The pressure is sought at which YNbO4 (P-4m2) has a volume per atom of 11.41 Å³, with a tolerance of 0.05 Å³. Calculations with MACE-MPA-0 in MACE decide the question. The set of permitted settings is restricted to 0, 4, 8 and 12 GPa.

At 0 GPa the calculation yields 11.79 Å³. Present result: too high. Relevant relation: pressure lowers the volume per atom. Next setting: 4 GPa. Result at 4 GPa: 11.51 Å³. Right direction, insufficient step. Next run at 12 GPa: 11.08 Å³. Since the target is bracketed by the runs at 4 GPa and 12 GPa, an intermediate setting, 8 GPa, is tried next. It gives 11.28 Å³. None of the available settings gives a result within the tolerance of the target value. The results for 4 GPa and 8 GPa, which are neighbours, enclose 11.41 Å³. The closer one belongs to 4 GPa and amounts to 11.51 Å³. Linear interpolation places the target at about 5.7 GPa.